Problem: from 13 crystals that contain silicon, find a crystal with a minimum direct gap of 3.1 eV (tolerance 0.2 eV). The minimum direct gap is computed with PBEsol in CP2K 2026.2 for one candidate at a time. The structures used here come from an earlier relaxation with r2SCAN. The mean atomic mass of each candidate is already known and listed below.

```
candidate   structure  mean atomic mass (u)
Cd4SiSnO8        P2/m                  51.7
ZrSiGe2O8        Cmmm                  32.7
HfSiGe2O8        Cmmm                  40.0
Si3CO8           P3m1                  18.7
HfZn2SiO6          R3                  43.3
SiGeO4           Cmmm                  27.5
HfSi3O8          P3m1                  32.6
CaZnSi2O6        C2/c                  25.8
Si2Ge3Sn           Cc                  65.5
TiSiGe2O8        Cmmm                  29.1
SiP12O20          I23                  21.8
Zn2SiSnO6      P2_1/c                  37.4
MgCdSiGeO6         R3                  33.3
```

For crystals that contain silicon, earlier results suggest that a higher mean atomic mass usually comes with a smaller minimum direct gap, so the choice follows that trend. First, Si3CO8 is calculated, with a minimum direct gap of 5.1 eV. This is too high, so a crystal with a higher mean atomic mass is taken next: Zn2SiSnO6, with 37.4 u. It gives 2.1 eV. Linear estimate from the last two results: the target should lie at a mean atomic mass near 31.2 u. The closest remaining candidate is HfSi3O8, with 32.6 u. Its result is 4.6 eV. From a linear estimate, the target corresponds to a mean atomic mass of roughly 35.5 u. We therefore calculate MgCdSiGeO6, whose mean atomic mass of 33.3 u is nearest to this, and obtain 3.2 eV. This matches the target of 3.1 eV within the tolerance. The crystal sought has been found.